Which biaxial strain in the (001) plane gives Co3Ni2IrRu2 (Pmmm) the maximum atomic spin moment we want

This search looks for the biaxial strain in the (001) plane that gives Co3Ni2IrRu2 (Pmmm) a maximum atomic spin moment of 1.716 μB, within 0.005 μB. All runs use OFR2 in VASP. All geometries were relaxed with PBEsol beforehand. The available settings are -1.5, -0.75, 0, +0.75 and +1.5 %, and no others can be run.

Starting at +1.5 %, we get 1.735 μB.
The first run already used the setting at one end of the range, and the result came out too high. That leaves only the settings on one side, so the next run uses 0 %, which gives 1.692 μB.
A linear estimate based on the last two runs lands at about +0.84 %. The run at the nearest setting, +0.75 %, gives 1.714 μB.
This falls inside the tolerance, so the search is finished.